The question for this entry: which of 16 crystals that contain aluminium has a minimum direct gap of 1.326 eV, within 0.100 eV? We calculate the minimum direct gap with PBE+D3(BJ) in VASP, one candidate at a time. Before these calculations, all structures had been relaxed with PBE. The table below lists the mean atomic mass of each candidate, which is already known.

| candidate | mean atomic mass (u) |
|---|---|
| AlCuTe2 (I-42d) | 86.4 |
| AlCl3 (ReO3 type) | 33.3 |
| Al5Sb2As2P (Cm) | 55.9 |
| Al2InP3 (Cmc2_1) | 43.6 |
| AlAsO4 (P3_121) | 27.7 |
| Al2InP3 (P3m1) | 43.6 |
| Al2InN3 (P-3m1) | 35.1 |
| Al2Ga2As3P (R3m) | 56.1 |
| AlBiO3 (R3c) | 56.8 |
| Al2S3 (R-3c) | 30.0 |
| InAlN2 (Pna2_1) | 42.5 |
| AlGaO3 (R-3) | 28.9 |
| AlNO4 (P3_221) | 17.5 |
| AlN (P6_3/mmc) | 20.5 |
| LaAlO3 (I4/mcm) | 42.8 |
| AlBiO4 (P3_221) | 50.0 |

Among crystals that contain aluminium, a higher mean atomic mass mostly goes with a smaller minimum direct gap, according to earlier results. This tells us where to look first. The first candidate is Al2InN3. Its minimum direct gap comes out as 2.684 eV. To bring the value down we choose a higher mean atomic mass: AlBiO4 has 50.0 u and gives 1.256 eV. That is within the tolerance, so this is the crystal we were looking for.